Which of 15 crystals of space group P-1 has a volume per atom of 28.4 Å³ within 0.6 Å³? Candidates are calculated one at a time with PBE in VASP. The candidates and their known mean atomic mass values are as follows.

| candidate | mean atomic mass (u) |
|---|---|
| V2HgP4O14 | 30.97 |
| Sc8Al2GaInN12 | 31.93 |
| Ta2NbMoO8 | 56.56 |
| PdBiSb | 145.72 |
| K4SnO4 | 37.68 |
| TaNbRe2Si8 | 72.58 |
| RuP4 | 44.99 |
| HfTiTaNbO8 | 52.35 |
| Li2CuW2O8 | 44.08 |
| Pb5TeS4 | 129.18 |
| Sc8AlInN10 | 32.08 |
| MgZnH4Se2O10 | 22.87 |
| Y4Ti2MnCuO12 | 38.09 |
| AlInAg2O4 | 52.69 |
| ZrSiGe2O8 | 32.71 |

Earlier results for crystals of space group P-1 show that a higher mean atomic mass mostly goes with a larger volume per atom. This guides the choice among crystals of space group P-1.

Candidate 1: ZrSiGe2O8. Result: 10.1 Å³. The result is below the target, so the next candidate has a higher mean atomic mass: Pb5TeS4, at 129.18 u. It gives 28.7 Å³. This is the crystal sought, and the search ends.